Which of 10 crystals that contain iridium has a c-axis thermal expansion coefficient at 300 K of 13.7 ×10⁻⁶/K, within 0.3 ×10⁻⁶/K? Candidates are calculated one after another with PET-OMAD-S, run in UPET 0.3.1.

Earlier calculations give the following values of bulk modulus for the candidates.

| candidate | structure | bulk modulus (GPa) |
|---|---|---|
| Hg2Ir | P4/mmm | 127 |
| IrRu | WC type | 353 |
| IrRu2 | CdI2 type | 335 |
| Co3IrSi4 | R3 | 233 |
| LiIr | WC type | 149 |
| IrRu | P-3m1 | 348 |
| NbIr | P4/mmm | 253 |
| NiIr3 | P-6m2 | 331 |
| NiIrRu2 | P-6m2 | 303 |
| CuIr | WC type | 250 |

Among crystals that contain iridium, a higher bulk modulus has mostly gone with a smaller c-axis thermal expansion coefficient at 300 K in earlier results. The choice is guided by this. A first calculation, for LiIr, gives 25.7 ×10⁻⁶/K. Since the last value exceeds the target, a candidate with a higher bulk modulus is chosen. NiIr3 (331 GPa) gives 10.5 ×10⁻⁶/K. A straight line through the last two points meets the target at a bulk modulus of about 293 GPa. NiIrRu2 is taken as nearest, at 303 GPa, and gives 9.1 ×10⁻⁶/K. Contrary to the rule of thumb, the value for NiIrRu2 lies further from the target. Evidently more than the bulk modulus matters. The search proceeds. To bring the result up, CuIr is calculated next, with a lower bulk modulus of 250 GPa. It gives 13.8 ×10⁻⁶/K. This crystal meets the target. The search was completed in four runs.